Using SevenNet with SevenNet-0, runs at several values of the biaxial strain in the (110) plane are made until the volume per atom of Ta3Au (Pm-3n) is within 0.03 Å³ of 18.25 Å³. Runs are available only at the following settings: -3, -1.5, 0, +1.5 and +3 %.

The first run, at +3 %, gives 18.42 Å³. So far the result is too high. It is known that stretching a crystal usually gives it more volume, which points the search toward 0 %. That run gives 18.07 Å³. From a straight line through the two latest results, the target should be reached at roughly +1.5 %. At +1.5 %, the nearest setting available, the result is 18.24 Å³. That is within the tolerance, so the search ends here.